### Searching among crystals that contain tin for a given band gap

Among 10 crystals that contain tin, one with a band gap of 2.06 eV, within 0.08 eV, is sought. Candidates are calculated one at a time with PBE in GPAW.

For each candidate, the mean nearest-neighbour distance is known from earlier calculations:

| candidate | mean nearest-neighbour distance (Å) |
|---|---|
| Cs2Sn2Br3Cl3 (Pmmm) | 3.08 |
| InCuSn (P3m1) | 2.72 |
| ZrTiSn2O6 (R3m) | 2.01 |
| CaHgSnSe3 (P-6) | 2.78 |
| SnS2O6 (Pa-3) | 1.62 |
| Ba2Sn2Te3Se3 (P-6m2) | 3.03 |
| Sn3SbAs2 (Immm) | 2.90 |
| CdSnSe2 (P-4m2) | 2.76 |
| SrMoSnO6 (P312) | 2.03 |
| HfSn3F10 (Pmmm) | 2.34 |

In earlier results for crystals that contain tin, mean nearest-neighbour distance and band gap mostly move in opposite directions, a larger mean nearest-neighbour distance coming with lower values of band gap. The next candidate is chosen accordingly. The first result, for InCuSn, is 0.00 eV. Too low. Moving to a smaller mean nearest-neighbour distance, the next candidate is SnS2O6 (1.62 Å), which yields 2.04 eV. Being close enough to 2.06 eV, this crystal ends the search.